### Locating a target band gap among crystals that contain fluorine

The search concerns 13 crystals that contain fluorine, of which one with a band gap of 12.63 eV (within 0.40 eV) is wanted. Each band gap is calculated separately with GLLB-SC in GPAW 26.7.0. The crystal structures had been relaxed beforehand with r2SCAN. Known values of the mean atomic mass are given for all candidates in the following table.

```
candidate           mean atomic mass (u)
SrCdPF (P4/nmm)                       63
K2PbF6 (Fm-3m)                        44
Ba2CdSe2F2 (P-4m2)                    83
K3InF6 (Fm-3m)                        35
BaCdSbF (P4/nmm)                      98
YSeF (R-3m)                           62
PbClF (P6_3/mmc)                      87
CaCdPF (P4/nmm)                       51
CaSiF6 (Fm-3m)                        23
CaF2 (P-62m)                          26
ScF3 (R-3c)                           25
ZnF2 (P6_222)                         34
Ca3PbF8 (Pm-3m)                       40
```

Earlier results for crystals that contain fluorine indicate that a higher mean atomic mass mostly comes with a smaller band gap, and the candidates are chosen with this in mind.

A band gap of 4.85 eV is obtained for the first candidate, YSeF. Too low a value is obtained, so the search moves to a lower mean atomic mass. For CaSiF6, with 23 u, the result is 13.88 eV. Linear estimation from the last two results gives a mean atomic mass of about 28 u. The nearest remaining candidate, CaF2 (26 u), is calculated and gives 12.76 eV. With this result, the search is concluded. This crystal meets the target.